Goal: find the biaxial strain in the (110) plane that gives Sr3Fe2O6 (I4/mmm) a volume per atom of 13.947 Å³, to within 0.050 Å³. Each run is a PBE calculation in VASP 6.6.1. We can only run the calculations at -2.4, -1.2, 0, +1.2 and +2.4 %.

The first run, at -1.2 %, gives 13.692 Å³. So far the result is too low. We know that stretching a crystal usually gives it more volume. This points to +1.2 %, which gives 14.197 Å³. From the last two runs, a straight line hits the target at roughly 0.0 %. At 0 %, the closest setting, the result is 13.944 Å³. That matches 13.947 Å³ within the tolerance, and the search is done.